## Which biaxial strain in the (0001) plane yields the wanted mean nearest-neighbour distance in MgZnO2 (P3m1)

Which biaxial strain in the (0001) plane gives MgZnO2 (P3m1) a mean nearest-neighbour distance of 1.9621 Å? A deviation of up to 0.0020 Å is accepted. The mean nearest-neighbour distance is calculated with PBEsol in VASP. The available settings are -1.5, 0, +1.5 and +3 %. No others can be computed.

Start at 0 %. This gives 1.9732 Å. The result is too high, and stretching a crystal usually moves its atoms apart. So −1.5 % is the next setting. It yields 1.9622 Å. This meets the target, 1.9621 Å, within the tolerance. The search took two runs.